Target: a uniaxial stress of 0.5 GPa ± 0.1 GPa for Zn2As3I (C2/c). Runs with PBE in GPAW 26.7.0 vary the strain along [010] under uniaxial stress until the target is met. Runs are possible only at -1.5, -0.75, +0.75 and +1.5 %.

At −1.5 %, the first result is −1.0 GPa. The value so far is too low. Since more stretching needs more tensile stress, the next run uses −0.75 %. It gives −0.5 GPa. The last two runs, joined by a straight line, point to about +0.75 %. The next run, at +0.75 %, the nearest available setting, gives 0.5 GPa. This lies within the tolerance, so the search ends after three runs.